## Which share of Ga replaced by Al yields the wanted maximum zone-centre vibration frequency in GaP (zinc blende)

The goal is the share of Ga replaced by Al at which GaP (zinc blende) has a maximum zone-centre vibration frequency of 354.38 cm⁻¹, to within 4.00 cm⁻¹. Each run uses PET-MAD-S 1.6 in UPET 0.3.1. The choice of setting is limited to 0, 25, 50, 75 and 100 %.

The first setting tried is 100 %. It yields 433.84 cm⁻¹. The value from the first run is too high. That run used an extreme setting, so every remaining setting lies on one side. We try 50 % next and get 429.30 cm⁻¹. That is closer, yet still short of the target. So we continue to 25 % and get 423.48 cm⁻¹. The step helped but fell short. Continuing to 0 % gives 356.81 cm⁻¹. The target is 354.38 cm⁻¹, and this result lies within the tolerance. We stop here.

The following table gathers the runs above in the order made.

| share replaced (%) | max. vibration at Γ (cm⁻¹) |
|---|---|
| 100 | 433.84 |
| 50 | 429.30 |
| 25 | 423.48 |
| 0 | 356.81 |